### Search over biaxial strain in the (100) plane for a target density of Ta2O5 (Pmmn)

At which biaxial strain in the (100) plane does the density of Ta2O5 (Pmmn) reach 7.54 g/cm³, within 0.02 g/cm³? Calculations with PET-OMAD-S in UPET 0.3.1 answer this. Results can be obtained at -1.6, -0.8, +0.8 and +1.6 % only.

The first run, at -1.6 %, gives 7.77 g/cm³.

So far the value is too high. It is known that stretching a crystal usually lowers its density. This points to +0.8 % as the next setting. The result is 7.54 g/cm³.

This lies within the tolerance. The search ends after two runs.